The minimum direct gap of crystals of four elements and a search for a chosen value

Suppose we want a crystal with a minimum direct gap of 0.471 eV, give or take 0.100 eV, among 11 crystals of four elements. We calculate the minimum direct gap of the candidates one by one with r2SCAN, using VASP. The structures themselves come from an earlier relaxation with PBEsol, not from the method used for the properties.

For each candidate we already know the mean atomic mass, as the following table shows.

\begin{tabular}{lr}
\hline
candidate & mean atomic mass (u) \\
\hline
Na2TaNbO6 (P4/mmm) & 42 \\
GaInCu2O4 (P-3m1) & 47 \\
MgZnHg3Te5 (Cm) & 133 \\
KYZr2O6 (P4/mmm) & 41 \\
LiInSn2O6 (Pmm2) & 46 \\
AlInSbP (P3m1) & 74 \\
Sr2NbInO6 (Fm-3m) & 48 \\
BaSrZr2O6 (Fm-3m) & 50 \\
Zn3Hg2SeS4 (R3m) & 80 \\
ZrHf2GeO8 (P2/m) & 54 \\
CdHgSeS (P3m1) & 106 \\
\hline
\end{tabular}

Among crystals of four elements, earlier results show that the minimum direct gap is mostly smaller when the mean atomic mass is higher. This guided which candidate we tried.

We begin the search with KYZr2O6 and obtain a minimum direct gap of 3.559 eV. Since we are above the target, we look for a higher mean atomic mass. For CdHgSeS it is 106 u, and the result is 0.248 eV. We need to bring the value up, so the next crystal should have a lower mean atomic mass. We pick Zn3Hg2SeS4 (80 u) and get 0.170 eV. The result for Zn3Hg2SeS4 does not fit the rule of thumb, since it lies further from the target than before. More than the mean atomic mass must play a part, so we keep searching. Since we are below the target, we look for a lower mean atomic mass. For AlInSbP it is 74 u, and the result is 0.446 eV. That matches the target of 0.471 eV, and so this crystal is the one sought. The search took four runs in total.